This entry tracks a search for the pressure that brings the minimum optical phonon frequency of Hg3SeS2 (P3m1) to 10 cm⁻¹, within 1 cm⁻¹, using PBE calculations in VASP. Bear in mind that we can only look at 0, 2, 4 and 6 GPa, since those are the settings for which runs can be done here.

A first calculation at 0 GPa yields 20 cm⁻¹. The first run sat at one end of the available settings and its value came out too high. That leaves only the settings on one side, so the next run uses 2 GPa, which gives 18 cm⁻¹. That moved toward the target without reaching it. Going further, to 4 GPa, gives 15 cm⁻¹. From the last two runs, a linear estimate places the target at about 7.3 GPa. At 6 GPa, the closest available setting, the result is 10 cm⁻¹. This is within the tolerance of the target, so the search stops here after four runs.